Looking through crystals of three elements for a given effective hole mass

The question is which of 12 crystals of three elements has an effective hole mass of 0.323 mₑ, within 0.030 mₑ. We calculate the effective hole mass with PBEsol+D3(BJ) in GPAW, one candidate at a time. Before these calculations, the crystal structures had already been relaxed with PBE. So before starting, here is the band gap of each candidate, as found in earlier calculations.

| candidate | band gap (eV) |
|---|---|
| SrMg2As2 (P-3m1) | 1.3 |
| GaAl3As4 (Pm) | 1.0 |
| Zn4TeSe3 (P-43m) | 0.8 |
| Ag2ICl (R-3m) | 0.5 |
| ZnGeP2 (I-42d) | 1.1 |
| SrMgCl4 (Cmc2_1) | 4.6 |
| CsRbAu2 (P4/mmm) | 0.6 |
| Na4SnS4 (P-42_1c) | 2.0 |
| Al2SbAs (R3m) | 0.3 |
| SrMg2Bi2 (P-3m1) | 0.4 |
| Ga5InP6 (Cm) | 1.0 |
| SrMg2P2 (P-3m1) | 1.4 |

We can lean on what is known for crystals of three elements. There, those with a larger band gap have mostly shown a larger effective hole mass, and this guides the choice.

First we calculate SrMgCl4. The result is 2.774 mₑ. The value is above the target, so we move to Zn4TeSe3, with its smaller band gap of 0.8 eV. It gives 0.180 mₑ. Too low. We go to a larger band gap and take GaAl3As4, whose band gap is 1.0 eV. That gives 0.206 mₑ. The value is below the target, so we move to ZnGeP2, with its larger band gap of 1.1 eV. It gives 0.170 mₑ. The rule of thumb doesn't hold for ZnGeP2: the result got further from the target, so other things matter besides the band gap. Since that's too low, we look for a larger band gap. For SrMg2As2 the band gap is 1.3 eV, and the result is 0.239 mₑ. We're under the target, so the next candidate should have a larger band gap. SrMg2P2 has 1.4 eV, and it comes out at 0.333 mₑ. That is within the tolerance, so this crystal is the one we were looking for, found after six runs.